## Selecting among crystals that contain germanium by minimum direct gap

Which of 14 crystals that contain germanium has a minimum direct gap of 2.42 eV, within 0.08 eV? To answer this, the candidates are calculated one at a time with HSEsol in VASP. These calculations start from structures relaxed with rev-vdW-DF2.

The table lists each candidate with its mean atomic mass, which is already known.

```
candidate           mean atomic mass (u)
GeSnS2 (Pmn2_1)                     63.9
GeSnI2Br2 (R3m)                    100.8
Ge2Sn2Te2SeS (Pm)                   93.6
GeBi4Te7 (P-3m1)                   150.1
GeSnO2 (Pmn2_1)                     55.8
TiGeO3 (R-3)                        33.7
GeSe (wurtzite)                     75.8
Sc4GeTe7 (P-3m1)                    95.5
InGe2SbTe5 (P3m1)                  113.3
GeSb2Te4 (R3m)                     118.1
Sc2GeSb2S7 (P-3m1)                  52.5
GeBiSbSe4 (R3m)                    102.8
GeSnSe2 (Pmn2_1)                    87.3
LaGe2SbTe5 (P3m1)                  116.0
```

Earlier work on crystals that contain germanium gives a rule. A higher mean atomic mass mostly means a smaller minimum direct gap. The search follows this rule.

The first calculation is for GeSnSe2. Its minimum direct gap is 1.17 eV. The value is too low. So the search moves to a lower mean atomic mass. The next candidate is Sc2GeSb2S7 (52.5 u), which gives 1.07 eV. For Sc2GeSb2S7, the value moved away from the target, against the rule. The mean atomic mass alone does not decide the result. The search continues. Since the result is too low, we turn to TiGeO3, which has a lower mean atomic mass (33.7 u). It gives 2.48 eV. That matches the target. No further crystal needs to be checked.